This brief seeks the strain along [010] under uniaxial stress that brings the minimum direct gap of TiSiO4 (P2) to 3.66 eV within 0.01 eV, using PBEsol in the unnamed code. No settings other than -3.6, -2.4, -1.2 and 0 % are available for calculation.

The first run, at 0 %, gives 3.64 eV.
The first run used a setting at one end of the available range, and its value was too low. Only settings on one side therefore remain, and the next is -2.4 %, which gives 3.68 eV.
From the last two runs, a linear estimate places the target at roughly -1.2 %. The run at -1.2 %, the nearest setting, yields 3.66 eV.
This is within the tolerance, so the search ends.